For HfTi2NbSi4 (Pmmm), the aim is to find the biaxial strain in the (001) plane at which the volume per atom becomes 15.682 Å³, within 0.040 Å³. This was done with MACE-MPA-0, using MACE 0.3.16. I should say that runs are possible at -2.4, -1.2, 0, +1.2 and +2.4 % and at nothing in between.

Starting at +2.4 %, the result was 16.069 Å³. Up to now the value is too high. It is known that stretching a crystal usually gives it more volume. Following that, the search moves on to 0 %, where the result is 15.677 Å³. This result is close enough to 15.682 Å³, so no further runs are needed. The search took two runs in total. Between the runs, an interpolation puts exactly 15.682 Å³ at about +0.03 %.